For Nb3W3C5 (Cm), we search for the share of Nb replaced by Ta that brings the mean nearest-neighbour distance to 2.123 Å, accepting any result within 0.001 Å. All runs use PBEsol in VASP 6.6.1. Runs are available at 0, 33.3, 66.7 and 100 % and at no other settings.

Starting at 33.3 %, we get a result of 2.114 Å.

Since the result is below the target and one run gives no direction, we add a run at 0 %, which yields 2.113 Å.

The last step went the wrong way, so the next run is at 66.7 %, on the other side. It gives 2.123 Å.

The result is close enough to the target of 2.123 Å, and no further runs are needed.

The table below lists every run described above, in the order in which it was made.

| share replaced (%) | mean nearest-neighbour distance (Å) |
|---|---|
| 33.3 | 2.114 |
| 0 | 2.113 |
| 66.7 | 2.123 |